## Selecting one of the crystals of two elements by its mean nearest-neighbour distance

The aim is to find, among 13 crystals of two elements, one with a mean nearest-neighbour distance of 2.297 Å ± 0.050 Å. Candidates are calculated one by one with PET-OMat-S+D3(BJ) in UPET. Known values of the mean atomic mass for all candidates:

| candidate | structure | mean atomic mass (u) |
|---|---|---|
| Ta2O5 | Cmmm | 63.13 |
| LuF3 | P-3m1 | 57.99 |
| In2Te3 | Cmc2_1 | 122.49 |
| TiO2 | Pbca | 26.62 |
| SiS2 | Pa-3 | 30.74 |
| InP | wurtzite | 72.90 |
| InBr3 | C2/m | 88.63 |
| InP | zinc blende | 72.90 |
| Al2O3 | Pna2_1 | 20.39 |
| SiSe2 | I-42d | 62.01 |
| BaCl2 | Pnma | 69.41 |
| CsAu | CsCl type | 164.94 |
| BeS | zinc blende | 20.54 |

Earlier data on crystals of two elements show a trend. A higher mean atomic mass mostly comes with a larger mean nearest-neighbour distance.

First candidate: InP (zinc blende). Result: 2.551 Å. Too high. Next is LuF3, whose mean atomic mass is lower at 57.99 u. The result is 2.194 Å. A linear estimate from the last two results gives a mean atomic mass of about 62.29 u. The closest remaining candidate is SiSe2 (62.01 u), which gives 2.298 Å. This meets the target of 2.297 Å. The search ends here.